Among 17 crystals of four elements, one is wanted with a Young's modulus of 76.3 GPa, give or take 2.0 GPa. The Young's modulus comes from Stillinger-Weber calculations in LAMMPS, run for one candidate at a time. For each candidate, the volume per atom is known from earlier calculations:

| candidate | structure | volume per atom (Å³) |
|---|---|---|
| ZnHg2Te2Se | Imm2 | 29.8 |
| Cd5TeSe2S2 | I-4m2 | 27.6 |
| Zn6Te4SeS | P3 | 25.9 |
| ZnCd2Hg3Te6 | Cm | 32.8 |
| Zn2HgTe2Se | Imm2 | 28.1 |
| Zn4Te2SeS | Cm | 24.9 |
| Zn2Hg4Te3Se3 | Pm | 28.9 |
| ZnCdHgSe3 | C222 | 26.1 |
| Zn4Cd2Te3S3 | Cm | 25.5 |
| Zn3CdTeS3 | P3m1 | 23.3 |
| Zn3Hg2SeS4 | Imm2 | 22.4 |
| ZnCd3Te2Se2 | Pm | 29.4 |
| Zn6CdTe5Se2 | R3m | 27.4 |
| Cd5Te2Se2S | R3m | 29.5 |
| ZnCd9Hg2S12 | Cm | 24.4 |
| Zn3HgSeS3 | R3m | 21.9 |
| Hg4Te2SeS | R3m | 29.9 |

As a guide, earlier results show that crystals of four elements with a larger volume per atom mostly have a lower Young's modulus.

First up is ZnCd3Te2Se2, with a result of 66.5 GPa.

Since the result is below the target, a crystal with a smaller volume per atom comes next. Cd5TeSe2S2, at 27.6 Å³, gives 76.8 GPa.

This crystal is within the tolerance, and the search is complete.